At which strain along [001] under uniaxial stress does the minimum direct gap of LaAlO3 (cubic perovskite) come to 3.53 eV, within 0.01 eV? WC calculations in Quantum ESPRESSO 7.5 were used to find out. Runs were possible only at 0, +1, +2 and +3 %.

A first calculation at +3 % returned 3.22 eV. Since the first run was already at the limit of the range and gave too low a value, the remaining settings all lay in one direction. +2 % was selected next. Result: 3.32 eV.

A straight line through the last two runs reached the target at about -0.1 %. The nearest available setting was 0 %, which gave 3.52 eV. The tolerance was met, and the search ended here.